Which of 10 crystals that contain silicon has a transverse speed of sound of 2.780 km/s, within 0.050 km/s? The transverse speed of sound is calculated with PET-OMat-S in UPET, one candidate at a time. For each candidate, the mean atomic mass is known in advance:

```
candidate   structure  mean atomic mass (u)
NdFeCuSi3       P-6m2                    58
Si3Ge4Sn3         R3m                    73
HfFe6Si6       P6/mmm                    52
ZrNbSiC           R3m                    56
VNiIr2Si4      P4/mmm                    76
Si4C             C2/m                    25
PdPt2IrSi4         Pm                   100
SiSb        rock salt                    75
Ta2SiC           R-3m                   100
Hf2SiC3            Cm                    70
```

The choice among crystals that contain silicon is guided by earlier results. Within crystals that contain silicon, a higher mean atomic mass mostly comes with a lower transverse speed of sound. The first candidate is VNiIr2Si4, with a transverse speed of sound of 2.492 km/s. The target lies above this value, so Hf2SiC3, at a lower mean atomic mass of 70 u, is calculated next: 3.266 km/s. Too high, so the search moves to a higher mean atomic mass. SiSb, with 75 u, gives 2.164 km/s. A straight line through the last two points suggests a mean atomic mass of about 72 u, so Si3Ge4Sn3, with 73 u, is next. It gives 2.759 km/s. Si3Ge4Sn3 meets the target with 2.759 km/s, after four runs.